Out of 13 crystals that contain selenium, one with a lattice thermal conductivity at 300 K of 2.1 W/(m K) is sought, within 0.5 W/(m K). Each candidate is calculated in turn with PET-OMat-S+D3(BJ) in UPET 0.3.1. The Debye temperature of each candidate is known from earlier calculations:

| candidate | structure | elastic Debye temperature (K) |
|---|---|---|
| Zn2HgSe2S | Imm2 | 222.2 |
| Mg3HgSe4 | P-43m | 192.9 |
| Zn3CdSeS3 | R3m | 286.9 |
| Zn2HgTe2Se | I-4m2 | 190.3 |
| Mg3PbSe4 | P-43m | 85.2 |
| Mg3TeSe2 | I-4m2 | 211.4 |
| Zn2TeSe | I-42d | 235.5 |
| BaSe3 | Cmcm | 131.8 |
| Zn2BeSe2S | Imm2 | 338.7 |
| MgZn2Te2Se | I-4m2 | 213.9 |
| Zn3BeSeS3 | R3m | 372.5 |
| Zn3HgSeS3 | R3m | 258.6 |
| LiGeBSe4 | I-4 | 229.3 |

For crystals that contain selenium, earlier results show that the lattice thermal conductivity at 300 K is mostly higher where the Debye temperature is higher. This helps in choosing which candidate to try.

1. BaSe3 is calculated first. The result is 0.6 W/(m K).
2. The value lies below the target, so the next candidate needs a higher Debye temperature. Zn2HgTe2Se, with 190.3 K, gives 1.3 W/(m K).
3. A straight line through the last two results puts the target at a Debye temperature of about 257.2 K. Of the remaining candidates, Zn3HgSeS3 comes nearest, with 258.6 K, and gives 3.4 W/(m K).
4. A linear estimate through the last two points gives a Debye temperature of about 216.3 K. The nearest candidate still untried is MgZn2Te2Se, at 213.9 K, and it gives 7.1 W/(m K).
5. The result for MgZn2Te2Se moved away from the target, against the rule of thumb. So the Debye temperature is not all that counts. The search goes on. Since the value is too high, Mg3HgSe4 is chosen next for its lower Debye temperature, 192.9 K. It gives 2.3 W/(m K).

That settles it: this is the crystal that was looked for.